# A crystal with a set band gap among crystals of space group I-42m that contain nitrogen

Target: a band gap of 1.126 eV, within 0.100 eV. Candidates: 10 crystals of space group I-42m that contain nitrogen. Method: r2SCAN in VASP, one candidate per run. The table lists the volume per atom for each candidate, taken from earlier calculations.

| candidate | volume per atom (Å³) |
|---|---|
| In4AsPN2 | 20.786 |
| YAlIn2N4 | 14.647 |
| Al4AsPN2 | 15.172 |
| Al4SiSN2 | 15.067 |
| GaAl3N4 | 10.657 |
| Ga4SbPN2 | 17.158 |
| Al4CN2O | 10.773 |
| Al4CSN2 | 12.579 |
| Al4SeCN2 | 13.118 |
| Ga3InN4 | 12.383 |

For crystals of space group I-42m that contain nitrogen, earlier results show volume per atom and band gap mostly moving in opposite directions. A larger volume per atom therefore points to a smaller band gap.

Candidate one is Al4SiSN2, at 0.000 eV. Below the target. Next is Ga3InN4, whose volume per atom is smaller at 12.383 Å³, giving 1.356 eV. A linear estimate gives a volume per atom of about 12.838 Å³ for the target. Among those left, Al4CSN2 with 12.579 Å³ is closest, and its value is 1.282 eV. A larger volume per atom should lower the result, so Al4SeCN2 (13.118 Å³) follows and gives 0.857 eV. The search closes here. From the results and the rule used to pick candidates, the wanted volume per atom lies between 12.579 Å³ and 13.118 Å³, and none of the untried crystals has a value in that range. Closest so far: Al4CSN2, with 1.282 eV.